## Finding a target electron affinity among films that contain oxygen

My aim was to find a crystal among 12 films that contain oxygen with an electron affinity of 4.0 eV, allowing a deviation of 0.1 eV. Each candidate was calculated separately with PBEsol in CP2K 2026.2. Earlier calculations give the band gap for every candidate. I list them below.

```
candidate,crystal structure,film,band gap (eV)
TaAlO4(001),P2/c,9.8 Å,3.12
Y2TeO2(100),I4/mmm,3.9 Å,1.27
ZrTiO4(100),I-4m2,7.8 Å,3.03
KLaTi2O6(100),I-42m,10.9 Å,2.39
HfTiO4(100),C2/m,10.1 Å,2.20
LiInO2(001),I4_1/amd,4.6 Å,0.66
AlPO4(110),C222_1,10.2 Å,5.02
La5Bi5S2O18(001),–,"10 Å, S at the surface",0.19
NbGaO4(010),P2/c,16.7 Å,2.78
Zn2CdO3(010),Imm2,10.0 Å,0.77
Ba2CuP2O8(001),–,"13 Å, O at the surface",1.53
ZnCdO2(11-20),P3m1,8.4 Å,0.73
```

My choice was guided by a trend in earlier results for films that contain oxygen: those with a larger band gap mostly have a smaller electron affinity.

For ZrTiO4(100), the first candidate, I got an electron affinity of 3.8 eV. Since the result was below the target, I moved to a smaller band gap and tried KLaTi2O6(100) (2.39 eV), which gave 3.8 eV. The value was too low. I therefore picked Ba2CuP2O8(001), with a smaller band gap of 1.53 eV, and got 4.0 eV. That meets the target of 4.0 eV within the tolerance, so this is the crystal I wanted, found after three runs.